## Tuning the strain along the line at right angles to a shortest lattice vector under uniaxial stress to reach a chosen mean nearest-neighbour distance in WMoTeSe3 (single layer)

Which strain along the line at right angles to a shortest lattice vector under uniaxial stress brings the mean nearest-neighbour distance of WMoTeSe3 (single layer) to 2.5608 Å? We accept anything within 0.0007 Å. To find out, we run Stillinger-Weber in LAMMPS. The catch is that runs exist for -0.75, 0, +0.75 and +1.5 % and for nothing in between.

The search begins at 0 %, which gives 2.5527 Å. Right now we are too low. From physics, stretching a crystal usually moves its atoms apart. So the next run should use +1.5 %. That run gives 2.5610 Å. This is close enough to 2.5608 Å. We are done, after two runs. An interpolation between the runs puts exactly 2.5608 Å at roughly +1.464 %.